## Which pressure gives CoGe (P2_13) the wanted density

Goal: a density of 9.27 g/cm³ for CoGe (P2_13), within 0.04 g/cm³, by choice of pressure. The runs are done with PBE in Quantum ESPRESSO 7.5. Only the settings 0, 5, 10, 15 and 20 GPa are available for runs.

A first run at 5 GPa returns 9.06 g/cm³.
It is known that pressure raises the density. The value so far is too low, so the next run uses 15 GPa, with a result of 9.50 g/cm³.
The last two runs define a line that meets the target near 9.8 GPa. Running at 10 GPa, the nearest setting, gives 9.29 g/cm³.
The result lies within the tolerance, and the target of 9.27 g/cm³ is met after three runs.